I looked for the share of Ni replaced by Pt that brings the mean nearest-neighbour distance of ScNi5 (P6/mmm) to 2.472 Å, within 0.008 Å, using MACE-MPA-0 in MACE. Runs are limited to 0, 20, 60, 80 and 100 %, and no other settings are available.

The first setting tried is 80 %, which gives 2.615 Å. That's too high, and from one run there's no telling which way to go, so the second run is at 100 %. It gives 2.720 Å. A straight line through the last two runs hits the target at about 53 %. The nearest setting available is 60 %, which gives 2.585 Å. From the last two runs, a linear estimate gives about 27 %. The next run is at 20 %, the closest setting available, and it gives 2.471 Å. That's within the tolerance, so the search is done.